I tried to determine the biaxial strain in the (010) plane at which LaCuTeS (P2_1/c) reaches a strain normal to the plane of 0.52 %, allowing a deviation of 0.10 %. All runs were done with PBE+D3 in CP2K. Runs were possible only at -1.5, -0.75, +0.75 and +1.5 %, so I had to choose from these values.

The first calculation was at -1.5 %, and the result was 1.08 %. The value so far was too high. Since a crystal that is stretched in a plane usually gets thinner across it, I moved to +0.75 %, which gave -0.50 %. A linear estimate from the last two runs put the target at about -0.70 %. I could not use that value exactly, so I ran -0.75 % instead and obtained 0.55 %. The result is within the tolerance, which ended the search after three runs.